**Locating a given electron affinity among films that contain vanadium**

This record addresses the following question: which of 11 films that contain vanadium has an electron affinity of 4.149 eV, within 0.030 eV? The electron affinity is calculated for one candidate at a time with r2SCAN in GPAW 26.7.0. Earlier calculations give the following values of band gap for the candidates.

| candidate | crystal structure | film | band gap (eV) |
|---|---|---|---|
| V2O5(010) | Pmmn | 17.5 Å | 1.3 |
| NbVBi2O8(100) | I-4m2 | 11.1 Å | 2.8 |
| MgV2O6(010) | C2/m | 5.2 Å | 2.9 |
| BiVO4(110) | I4_1/amd | 10.3 Å | 2.8 |
| TaVO5(001) | P2_1/m | 12.4 Å | 0.8 |
| V2Zn2O7(110) | C2/m | 5.0 Å | 2.8 |
| LaVO4(110) | I4_1/amd | 10.5 Å | 3.3 |
| LuVO4(001) | I4_1/a | 8.2 Å | 2.9 |
| NbVO5(010) | Cm | 7.4 Å | 2.3 |
| YVO4(001) | I4_1/a | 8.3 Å | 3.1 |
| NbVO4(100) | P-42_1m | 9.4 Å | 0.6 |

Earlier results for films that contain vanadium show that those with a larger band gap mostly have a smaller electron affinity. This guides the choice of the next candidate.

Calculated first, YVO4(001) has an electron affinity of 4.502 eV.

To bring the result down, a crystal with a larger band gap is chosen, namely LaVO4(110) at 3.3 eV, and it yields 4.157 eV.

With this result the target of 4.149 eV is met within the tolerance, and this crystal is therefore the answer.